## Identification of a crystal with a specified density among crystals of space group C2/m

Among 15 crystals of space group C2/m, the one with a density of 4.74 g/cm³, within 0.30 g/cm³, is sought. The density is calculated with PBEsol in SIESTA for one candidate at a time. The mean atomic mass of each candidate is already known and is listed in the following table.

| candidate | mean atomic mass (u) |
|---|---|
| Ni3Te4 | 98.07 |
| SiGeSn | 73.14 |
| Ti2NbMoS8 | 45.09 |
| K2MoO4 | 34.02 |
| Sc5AlN6 | 27.98 |
| Ta2Nb2VN5 | 66.87 |
| Y2ScGaN4 | 43.56 |
| Na2LiRh3O6 | 38.14 |
| FeCo2 | 57.90 |
| CoCu2 | 62.01 |
| Li4AlIn2As | 44.91 |
| Al2Ni | 37.55 |
| Bi | 208.98 |
| Mg2Al5 | 26.22 |
| LaCO | 55.64 |

Candidates are selected using a trend found in earlier results for crystals of space group C2/m: those with a higher mean atomic mass mostly have a higher density. The first candidate is Ta2Nb2VN5, for which a density of 10.86 g/cm³ is obtained. The last result exceeds the target. A candidate with a lower mean atomic mass is therefore calculated: Mg2Al5 (26.22 u), which yields 2.44 g/cm³. Drawing a straight line through the last two points, the target should sit near a mean atomic mass of 37.32 u. Al2Ni is nearest among those left, with 37.55 u, and comes out at 4.68 g/cm³. The target is thereby met within the tolerance, and this crystal is taken as the one looked for.